For SiO2 (P4_12_12) I look for the strain along [001] under uniaxial stress at which the volume per atom comes to 14.800 Å³, within 0.030 Å³, using PBEsol calculations in the unnamed code. Runs are possible at 0, +1, +2 and +3 %, and at no other settings.

The first run, at +3 %, gives 15.397 Å³. The current result is too high. I use the fact that stretching a crystal usually gives it more volume, so +1 % is the natural next step. It gives 14.993 Å³. The linear estimate from the last two runs is about 0.0 %. The nearest setting I can use is 0 %, and there I obtain 14.803 Å³. The result lies within the tolerance of the target, so I am done after three runs.